The task is to find which of 9 crystals of four elements has a formation energy of −2.78 eV/atom, to within 0.07 eV/atom. We work through the candidates one by one. The calculations use LDA in GPAW. The following table gives the mean nearest-neighbour distance of every candidate, taken from earlier calculations.

<table>
<tr><th>candidate</th><th>structure</th><th>mean nearest-neighbour distance (Å)</th></tr>
<tr><td>TiSnPb2O6</td><td>P4/mmm</td><td>2.11</td></tr>
<tr><td>LuZn3As2P</td><td>P-6m2</td><td>2.35</td></tr>
<tr><td>ZnAlCuSe3</td><td>Cm</td><td>2.36</td></tr>
<tr><td>MgPbSeS</td><td>R3m</td><td>2.73</td></tr>
<tr><td>YSc2InN4</td><td>P4mm</td><td>2.20</td></tr>
<tr><td>PdIr3Si3Ge</td><td>Pm</td><td>2.40</td></tr>
<tr><td>MgZnSi2O6</td><td>R3</td><td>1.81</td></tr>
<tr><td>Al3Ga3Au2Ir2</td><td>Pm</td><td>2.51</td></tr>
<tr><td>ZrTiCl2F2</td><td>P-6m2</td><td>2.12</td></tr>
</table>

Earlier results for crystals of four elements show a trend. Those with a larger mean nearest-neighbour distance mostly have a higher formation energy. I used this to choose the next candidate.

The search begins with ZnAlCuSe3. Its formation energy is −0.63 eV/atom. Since the result is too high, we look for a smaller mean nearest-neighbour distance. MgZnSi2O6 has 1.81 Å. Its result is −2.81 eV/atom. This is within the tolerance of the target. So this is the crystal we were looking for.